# Determination of the pressure at which LiNbO3 (R-3c) attains a given mean nearest-neighbour distance

The question to be answered is at which pressure the mean nearest-neighbour distance of LiNbO3 (R-3c) reaches 1.971 Å, within 0.003 Å. It is answered by calculations with PET-OMat-S in UPET 0.3.1. Only a limited set of settings is available for the calculations, namely 0, 1.5, 3, 4.5 and 6 GPa.

First, the calculation is carried out at 0 GPa. The result is 1.983 Å.
The next setting is fixed by the observation that pressure usually brings the atoms closer together. As the present value is too high, the run is made at 1.5 GPa. It gives 1.969 Å.
This value is accepted, as it lies within the tolerance of the target.
Interpolation between the calculated points places exactly 1.971 Å at roughly 1.29 GPa.